Search over isotropic strain for a target pressure of Mg2Si (Fm-3m)

For Mg2Si (Fm-3m), the question was at which isotropic strain its pressure would equal 4.2 GPa, within 0.4 GPa. It was answered with PBEsol calculations run in the unnamed plane-wave code. Only -4.24, -3.79, -2.2, -0.66 and -0.34 % were available as settings for the runs.

The first run, at -0.66 %, gave 1.1 GPa. At this point the result was too low. It is known that compressing the lattice raises the pressure, so the search moved to -3.79 %. This gave 8.2 GPa. A straight line through the last two runs reached the target at about -2.03 %. The nearest available setting was -2.2 %, which gave 4.3 GPa. The result matched the target of 4.2 GPa within the tolerance, and no further runs were made.